To pin down the strain along [001] under uniaxial stress at which Sr2NbAlO6 (P4/mmm) had a band gap of 0.758 eV, within 0.005 eV, a series of HLE17 runs was made in VASP. The calculations started from structures that had already been relaxed with HSE06. Only a fixed set of settings was available for the simulations: -2, -1, 0, +1 and +2 %.

Starting at 0 %, the calculation returned 0.693 eV. Since the result fell short and a single run said nothing about the direction, -2 % was tried next. It gave 0.656 eV. Moving away from the target prompted a turn to +1 %, giving 0.729 eV. Drawing a straight line through the two latest results suggested about +2.2 %. The nearest setting, +2 %, gave 0.757 eV. That settled it. The result lay within the tolerance, and four runs had been enough.